Calculations with PET-OMat-S in UPET 0.3.1 are used to find the share of Te replaced by Se at which the mean nearest-neighbour distance of HgTe (zinc blende) equals 2.75 Å to within 0.01 Å. Within this work, runs are possible at 0, 25, 50, 75 and 100 % and at no other settings.

A first run is made at 100 % and gives 2.72 Å. Because the opening run already used the outermost setting and came out too low, the search could move in one direction only. The next run used 75 %, with the result 2.75 Å. With this value inside the tolerance, the search is complete after two runs.